**Finding the right formation energy among crystals that contain strontium**

This section looks for a crystal among 8 crystals that contain strontium whose formation energy is -0.5181 eV/atom, give or take 0.0900 eV/atom. Candidates are calculated one by one with r2SCAN in the unnamed code. Below we list the mean atomic mass, which is already available for all candidates.

| candidate | mean atomic mass (u) |
|---|---|
| SrGa2Ir3 (P6/mmm) | 134.0 |
| SrMnSO6 (P312) | 30.1 |
| Sr2ZnAsP (Cmc2_1) | 69.3 |
| Sr2GaSbO6 (I4/m) | 46.3 |
| Sr2Ti2Bi2OF2 (I4/mmm) | 82.5 |
| Sr3HfTi2O9 (P4/mmm) | 45.4 |
| Sr2HfTiO6 (Fm-3m) | 49.8 |
| SrNiBr6 (R-3m) | 78.2 |

Earlier work on crystals that contain strontium suggests a helpful rule for them: where the mean atomic mass is higher, the formation energy is mostly higher as well. This guides the choice.

The search opens with SrNiBr6, and its formation energy is -1.1586 eV/atom. Too low, so a higher mean atomic mass is called for. The next choice is Sr2Ti2Bi2OF2, at 82.5 u, and it yields -2.3516 eV/atom. Against the rule of thumb, the result for Sr2Ti2Bi2OF2 moved away from the target, so the mean atomic mass is clearly not all that counts. The search continues. Since the result is below the target, the next candidate should have a higher mean atomic mass. We pick SrGa2Ir3 (134.0 u), which gives -0.5474 eV/atom. That settles it: this is the crystal the search set out to find.